Question: at which strain along [001] under uniaxial stress does the mean nearest-neighbour distance of CuAg (P2_1/m) reach 2.5612 Å, within 0.0005 Å? Calculations with PBEsol in VASP answer it. Runs can be made only at -1.5, -0.75, 0, +0.75 and +1.5 %. Settings in between cannot be run.

First run: 0 %, giving 2.5625 Å. Because stretching a crystal usually moves its atoms apart and the current value is too high, the next setting to try is -0.75 %. This yields 2.5601 Å. No setting meets the tolerance. -0.75 % and 0 % are neighbouring settings. The target 2.5612 Å lies between their results, but neither result is close enough. The closer one is -0.75 %, with 2.5601 Å. A straight line between the two results reaches the target at about -0.41 %.